Adjusting biaxial strain in the (001) plane to reach a target maximum zone-centre phonon frequency without LO shift for TiO2 (I4_1/amd)

The question is which biaxial strain in the (001) plane brings the maximum zone-centre phonon frequency without LO shift of TiO2 (I4_1/amd) to 783.9 cm⁻¹, within 6.0 cm⁻¹. It is answered by Buckingham calculations carried out with LAMMPS. Runs are available at -1, 0, +1 and +2 % and at no intermediate or further settings.

Starting at 0 %, the calculated value is 825.3 cm⁻¹. Too high a value was obtained. With only one run the direction is unknown, so a second one is done at +1 %. It gives 785.2 cm⁻¹. This is within the tolerance, so the search ends after two runs.